Using PBEsol in Quantum ESPRESSO, we look for the strain along [001] under uniaxial stress at which the elastic constant C44 of ScAl2GaN4 (P4mm) equals 210 GPa to within 1 GPa. Keep in mind that calculations are available only at -1, 0, +1 and +2 %, so the answer has to be one of these settings.

Starting at -1 %, we find 217 GPa.
Result of the first run, at an extreme setting: too high. Settings on one side are therefore excluded, and 0 % is run next. It gives 214 GPa.
A straight line through the last two runs reaches the target at about +1.3 %. The nearest available setting is +1 %, which gives 210 GPa.
This is within the tolerance, so the search stops here.

For reference, here are all the runs in the order they were carried out.

```
strain (%)  C44 (GPa)
-1                217
0                 214
1                 210
```